This section finds the pressure at which the mean nearest-neighbour distance of ReMoTe4 (P-6m2) comes to 2.7129 Å, within 0.0020 Å, using calculations with rev-vdW-DF2 in VASP 6.6.1. Calculations are available only at 0, 2, 4 and 6 GPa.

The search begins at 0 GPa, which gives 2.7182 Å.

So far the value is too high. It is known that pressure usually brings the atoms closer together, and this points to 2 GPa as the next setting. The calculation there gives 2.7089 Å. Neither 0 GPa nor 2 GPa gives a result within the tolerance, even though they are neighbours and the target of 2.7129 Å lies between their results. The closer one is 2 GPa, at 2.7089 Å. A straight-line estimate puts the target at about 1.1 GPa.